My aim in this section is to find the pressure at which Cu3Sn (Pmmn) attains a density of 9.40 g/cm³, to within 0.03 g/cm³. The calculations were done with PBE, using VASP 6.6.1. Calculations are available only at the following settings: 0, 3, 6 and 9 GPa.

The first run, at 3 GPa, gives 9.01 g/cm³.

The value so far is too low. Since pressure raises the density, I move to 6 GPa, which gives 9.22 g/cm³.

A linear estimate from the last two results places the target near 8.6 GPa. I therefore ran at 9 GPa, the closest setting available, which gives 9.42 g/cm³.

This meets the target of 9.40 g/cm³ within the tolerance, which concludes the search.